Searching crystals that contain magnesium for a wanted value of minimum direct gap

Out of 12 crystals that contain magnesium, the aim was to find one with a minimum direct gap of 2.114 eV, allowing 0.090 eV. Candidates were calculated one after another with PBE in ABINIT.

Earlier calculations had given the volume per atom for every candidate. These values are collected in the following table.

```
candidate              volume per atom (Å³)
MgH2 (Pnma)                            8.33
MgAlInO4 (R3m)                        11.52
MgZn2TeS2 (P3m1)                      24.22
Mg3AsH3 (Pm-3m)                       17.19
Mg3ZnS4 (Cm)                          22.39
MgZn3S4 (Amm2)                        20.93
Mg3ZnO4 (Pm-3m)                        9.75
MgO (P6_3mc)                          12.26
MgSe (zinc blende)                    26.96
CaMgGe (half-Heusler)                 26.12
MgO (zinc blende)                     12.27
MgH2 (Pbcn)                           10.08
```

Among crystals that contain magnesium, earlier results showed that the minimum direct gap was mostly smaller where the volume per atom was larger. The search followed this trend. We began with Mg3ZnO4 and obtained 3.223 eV. The last value exceeded the target, so Mg3AsH3, with its larger volume per atom of 17.19 Å³, was calculated next, giving 2.172 eV. The result was within the tolerance of the target, which identified this crystal as the one sought.